Among 14 crystals that contain strontium, I look for one with a bulk modulus of 32.6 GPa, within 7.0 GPa, calculating one candidate at a time with PBEsol in GPAW.

The formation energy of each candidate is known from earlier calculations and appears in the table below.

```
candidate         structure  formation energy (eV/atom)
SrSi2                P4_132                     -0.4118
SrTi2PbO6             Fm-3m                     -2.7915
Ba2SrSi6              P-3m1                     -0.4109
SrGeS3     cubic perovskite                     -0.8423
SrCaCd4P4              C2/m                     -0.6014
SrCdSbF              P4/nmm                     -1.7691
SrF2               fluorite                     -3.9393
NaSr2SiI               P4mm                     -0.5892
SrLi2           cubic Laves                      0.0035
Sr2NbAlO6             Fm-3m                     -3.0999
Ba2SrSO6              Fm-3m                     -2.2696
SrCa3O4                C2/m                     -2.9445
Sr3SnO                Pm-3m                     -1.5699
SrSi2                P4_332                     -0.4114
```

Among crystals that contain strontium, a higher formation energy mostly goes with a lower bulk modulus, according to earlier results. That guides which candidate I try. I start with SrGeS3, which gives 68.4 GPa. Too high, so I move to a higher formation energy. SrLi2 has 0.0035 eV/atom and comes out at 13.2 GPa. Going by a straight line through the last two results, the target lies near a formation energy of -0.2938 eV/atom. The closest remaining candidate is Ba2SrSi6, at -0.4109 eV/atom, which gives 58.7 GPa. The search stops here. Going by the results and the rule that guides the search, the crystal we want has a formation energy from -0.4109 eV/atom to 0.0035 eV/atom. No remaining candidate falls there, and the nearest value I find is 13.2 GPa, for SrLi2.